Goal: a band gap of 2.2 eV, within 0.1 eV, among 13 crystals of space group P-4m2. Candidates are run singly with PBEsol in CP2K 2026.2. Structural relaxation was done separately, with r2SCAN, before these runs. Known mean atomic mass for all candidates is listed below.

| candidate | mean atomic mass (u) |
|---|---|
| LuTaO4 | 69.99 |
| TaNbCo3Ru3 | 94.23 |
| Ga3AsP2 | 57.67 |
| B2PN | 16.65 |
| NbAlO4 | 30.65 |
| Hf2NiPtGe2 | 126.00 |
| Zr2AlSb3 | 95.79 |
| LuNbO4 | 55.31 |
| TaCo3Ru3Mo | 94.61 |
| Nb5Ga2W | 98.48 |
| Nb5VNi2 | 79.11 |
| Na2ZnHgAs2 | 76.97 |
| Zr3HfO8 | 48.35 |

Among crystals of space group P-4m2, a higher mean atomic mass has mostly gone with a smaller band gap in earlier results. The search uses this to choose candidates.

First run: Ga3AsP2, giving 1.2 eV. The value is too low. NbAlO4, whose mean atomic mass is lower at 30.65 u, gives 2.1 eV. This is close enough to 2.2 eV. The crystal sought has been found after two runs.